At which share of Si replaced by B does the distance to the site's neighbours of Si3C (Imm2) come to 1.9202 Å, within a tolerance of 0.0100 Å? To answer this, a series of r2SCAN+D3(BJ)-ATM calculations was run in the unnamed code. Calculations are available only at 0, 1.85, 3.33 and 8.33 %, so the answer can be given only in terms of these settings.

The first run, at 3.33 %, gives 1.7119 Å. With the value too low and only one point available, it is unclear which way the setting should move, so a further run is made at 1.85 %, where the result is 1.7254 Å.

The direction was right but the step was too small, so the search moves on to 0 %, where the result is 1.9220 Å. This falls within the tolerance around the target of 1.9202 Å, so the search closes after three runs. If one interpolates between the runs, exactly 1.9202 Å is expected at about 0.02 %.